**Selecting crystals that contain zirconium by bulk modulus**

Among 10 crystals that contain zirconium, the target is a bulk modulus of 248.43 GPa to within 4.00 GPa. Calculations use PET-OMat-S in UPET and treat one candidate at a time.

The candidates and their volumes per atom, as obtained in earlier calculations, are as follows.

```
candidate	structure	volume per atom (Å³)
Zr3HfTi2N6	Cm	11.29
Zr3V2MoSi3	Amm2	16.64
Zr2TiMoN4	P3m1	11.21
ZrHfNbN3	I4mm	11.66
Zr2NbCN2	I4mm	12.04
ZrCrMo4N6	P3m1	10.19
Sr2ZrNbO6	P4/mmm	14.13
ZrWO5	Pm	14.39
Zr2Hf3CN4	R3m	12.04
ZrO2	P2_1/c	12.04
```

Earlier results show a trend for crystals that contain zirconium. Those whose volume per atom is larger mostly have a lower bulk modulus, and this guides the selection. Candidate 1, Sr2ZrNbO6, yields 159.79 GPa. Since the value is below the target, the next candidate has a smaller volume per atom: Zr2TiMoN4 at 11.21 Å³, giving 248.60 GPa. The search therefore ends: this is the crystal sought.